### Locating a wanted formation energy among crystals that contain cobalt

This section searches 13 crystals that contain cobalt for one whose formation energy is -1.932 eV/atom, within 0.070 eV/atom. Each candidate is calculated in turn with r2SCAN in GPAW. The table below collects the mean nearest-neighbour distance of the candidates, as found in earlier calculations.

```
candidate,mean nearest-neighbour distance (Å)
LiCo2Si (Heusler),2.3529
CoTe (NiAs type),2.5948
TiCo2SnO6 (R3),1.9725
VCoSi (half-Heusler),2.3362
ZrCoP (half-Heusler),2.4580
In2Co6CN (Fm-3m),2.0765
MgCo6Ge6 (P6/mmm),2.4205
Fe3Co2Ni (P-3m1),2.4552
CoAuSn2 (P-3m1),2.6186
CaCo2O4 (spinel),1.9729
NbCo2Ag (Heusler),2.5970
Ti3CoPd2Ge3 (Amm2),2.4765
MgCo6Si6 (P6/mmm),2.3438
```

The search is guided by earlier results for crystals that contain cobalt, in which those with a larger mean nearest-neighbour distance mostly also have a higher formation energy.

1. The first candidate is MgCo6Ge6, and its formation energy comes out as -0.104 eV/atom.
2. With the value too high, a candidate with a smaller mean nearest-neighbour distance follows. TiCo2SnO6, whose mean nearest-neighbour distance is 1.9725 Å, gives -1.957 eV/atom.

The search ends here, as this crystal is the one that was looked for.